Picking from crystals that contain aluminium a crystal with the right minimum direct gap

To find a crystal with a minimum direct gap of 0.9 eV (within 0.1 eV) among 9 crystals that contain aluminium, I ran PBE calculations in SIESTA, one candidate after another.

The candidates' volumes per atom, from calculations done earlier, are set out in this table:

```
candidate      structure  volume per atom (Å³)
Al2GaAs2P           P3m1                 22.98
Y3AlGa2N6             Cm                 14.72
GaAlN2                Cm                 11.31
GaAlAs2           Pmn2_1                 24.06
AlGa4InP6             Cm                 22.08
AlGaInAs3             Cm                 25.74
Al2GaIn3As3P3         Cm                 25.28
Y3AlO6                R3                 12.92
ScZn2Al3O8          R-3m                 10.42
```

Among crystals that contain aluminium, a larger volume per atom usually goes with a smaller minimum direct gap, at least in earlier results. That steered which candidates I picked. The search began with Al2GaAs2P, giving 1.2 eV. That is too high, so the next candidate had a larger volume per atom: GaAlAs2, at 24.06 Å³. It gave 0.9 eV. So this is the crystal in question, and the search ended after two runs.